To find a crystal with a surface energy of 2.25 J/m², within 0.06 J/m², among 9 films that contain gallium, the candidates are calculated successively with SevenNet-l3i5+D3(BJ) in SevenNet 0.13.0. The table below lists the mean nearest-neighbour distance of each candidate, taken from earlier calculations.

```
candidate	crystal structure	film	mean nearest-neighbour distance (Å)
GaInSbAs(010)	Pmm2	11.0 Å	2.61
GaAs(110)	zinc blende	10.1 Å	2.44
Al2GaP3(010)	Cc	17.5 Å	2.34
AlGaO3(100)	C2/m	17.7 Å	1.81
GaInO3(0001)	R-3	18.8 Å	2.00
ScGaIn2N4(11-20)	R-3m	8.0 Å	2.12
AlGa3As2P2(010)	Cm	3.9 Å	2.34
Al5GaN6(10-10)	P31m	9.4 Å	1.85
GaP(11-20)	wurtzite	7.6 Å	2.33
```

Earlier results for films that contain gallium show that those with a larger mean nearest-neighbour distance mostly have a lower surface energy, and this guides the choice of candidates.

1. The search begins with Al2GaP3(010), whose surface energy is calculated to be 1.08 J/m².
2. To raise the result, the search moves to a smaller mean nearest-neighbour distance, selecting Al5GaN6(10-10) (1.85 Å). The value obtained is 2.69 J/m².
3. The last two results, joined by a straight line, point to a mean nearest-neighbour distance of about 1.98 Å. This is best matched among the remaining candidates by GaInO3(0001) (2.00 Å), for which the value is 1.31 J/m².

The search concluded without a result after three runs. Taken together with the guiding criterion, the computed values indicate a mean nearest-neighbour distance between 1.85 Å and 2.00 Å for the sought crystal, but no untried candidate lies within that range. Of the crystals studied, Al5GaN6(10-10) came nearest, with 2.69 J/m².